Using PBE in the unnamed code, we calculate the maximum gap near the Fermi level of 11 point defects in crystals that contain indium one by one until one reaches 0.879 eV, within 0.040 eV.

The following table collects the distance to the site's neighbours of the candidates from earlier calculations.

<table>
<tr><th>candidate</th><th>crystal structure</th><th>defect</th><th>mean distance to neighbours (Å)</th></tr>
<tr><td>Ga2In2AsP3</td><td>Cmm2</td><td>Sb-doped, cell of 32 atoms</td><td>2.689</td></tr>
<tr><td>InBiSe3</td><td>–</td><td>Ga-doped, sheet, cell of 35 atoms</td><td>3.019</td></tr>
<tr><td>InGaZnO4</td><td>R3m</td><td>Al-doped, cell of 49 atoms</td><td>1.834</td></tr>
<tr><td>AlGaIn2P4</td><td>P3m1</td><td>Hg-doped, cell of 32 atoms</td><td>2.556</td></tr>
<tr><td>Ga2InP3</td><td>Cm</td><td>25% Mg, −3.6% biaxial strain in the (11-20) plane</td><td>2.440</td></tr>
<tr><td>Al2Ga3InN6</td><td>Cm</td><td>11.1% Ge</td><td>1.927</td></tr>
<tr><td>Sc2GaInN4</td><td>P3m1</td><td>O-doped, cell of 32 atoms</td><td>2.196</td></tr>
<tr><td>Sc3InN4</td><td>Pmm2</td><td>Mg-doped, +2% biaxial strain in the (001) plane, cell of 32 atoms</td><td>2.239</td></tr>
<tr><td>ScInN2</td><td>R-3m</td><td>Ga-doped, cell of 32 atoms</td><td>2.245</td></tr>
<tr><td>Al3Ga2InN6</td><td>P1</td><td>Fe-doped, cell of 36 atoms</td><td>1.992</td></tr>
<tr><td>KIn2AgS4</td><td>I-4</td><td>25% Cl</td><td>2.960</td></tr>
</table>

Earlier data on point defects in crystals that contain indium show a tendency that helps here. Those with a larger distance to the site's neighbours mostly have a smaller maximum gap near the Fermi level, and the next candidate is chosen accordingly. The first candidate is KIn2AgS4 with 25% Cl, with a maximum gap near the Fermi level of 0.220 eV. Since the result lies below the target, we turn to a crystal with a smaller distance to the site's neighbours. This is Ga-doped ScInN2, at 2.245 Å, and it gives 0.885 eV. With this result the search is complete, and this is the crystal that was looked for.